### Ni3S4 (Fd-3m): the biaxial strain in the (001) plane required for a given density

Calculations with PBEsol in VASP 6.6.1 were used to find the biaxial strain in the (001) plane at which Ni3S4 (Fd-3m) has a density of 5.06 g/cm³, within 0.01 g/cm³. The settings at which runs are possible are limited to -2.4, -1.6, -0.8 and 0 %.

A first run was made at 0 % and gave 5.01 g/cm³. So far the value is too low. The next setting, −0.8 %, was picked on the side indicated by the fact that stretching a crystal usually lowers its density, and it gave 5.05 g/cm³. The tolerance is met by this value, so the search was concluded.